The target is a band gap of 2.12 eV for Zn2SiSnO6 (R3), to within 0.03 eV. The setting varied is biaxial strain in the (0001) plane, and each run uses PBEsol in VASP. Calculations are available only at the following settings: -1.2, 0, +1.2 and +2.4 %.

The search begins at 0 %, with a result of 2.30 eV.
Too high, and with only one point the trend is unknown. A run at -1.2 % gives 2.47 eV.
The last two runs, joined by a straight line, point to roughly +1.3 %. +1.2 % is the closest setting available and yields 2.12 eV.
With that, the result lies within the tolerance, and the search stops after three runs.

For reference, the runs appear here in the order in which they were made.

| strain (%) | band gap (eV) |
|---|---|
| 0 | 2.30 |
| -1.2 | 2.47 |
| 1.2 | 2.12 |